Which of 9 crystals that contain rubidium has a minimum direct gap of 1.654 eV, within 0.100 eV? To answer this, I calculated the minimum direct gap of one candidate after another with r2SCAN+rVV10 in VASP. Before these calculations, I relaxed all structures with PBE. The following table lists the mean atomic mass of each candidate, which was known before the search.

```
candidate   structure  mean atomic mass (u)
Rb2TaNbO6      P4/mmm                    54
Rb4P3Br3           Cm                    67
CsRbLi4Cl6       C2/m                    38
CsRbLi4I6        C2/m                    84
Rb2Mg2BiSb       P4mm                    92
Cs2RbLaCl6      Fm-3m                    70
CsRbLi4Br6       C2/m                    60
RbKAu2        Heusler                   130
RbBiF6            R-3                    51
```

I picked the next candidate using a trend seen in earlier results for crystals that contain rubidium, where those with a higher mean atomic mass mostly have a smaller minimum direct gap. The first candidate is RbBiF6, whose minimum direct gap comes out as 3.394 eV. Since the result exceeds the target, the next candidate has a higher mean atomic mass. I took Cs2RbLaCl6 (70 u) and obtained 5.409 eV. This does not follow the rule of thumb: Cs2RbLaCl6 lies further from the target. The mean atomic mass alone therefore does not decide the result, and I continued. To bring the result down, I turned to RbKAu2, which has a higher mean atomic mass of 130 u. Its result is 1.693 eV. That is within the tolerance of the target, and I stopped the search at this crystal.